### Finding the strain along [001] under uniaxial stress that gives CsSnI3 (cubic perovskite) a chosen mean nearest-neighbour distance

This example asks at which strain along [001] under uniaxial stress the mean nearest-neighbour distance of CsSnI3 (cubic perovskite) equals 3.365 Å, to within 0.002 Å. We answer it by calculations in VASP 6.6.1 with r2SCAN. Calculations are available only at the following settings: -2, -1, 0, +1 and +2 %.

The search begins at 0 %, where the result is 3.380 Å.

The value so far is too high. Since stretching a crystal usually moves its atoms apart, the next setting should lie on the side this indicates, so we try -2 %. It gives 3.350 Å.

A straight line through the last two runs reaches the target at about -1.0 %. The nearest available setting is -1 %, which gives 3.365 Å.

The search therefore ends after three runs, since the result is within the tolerance.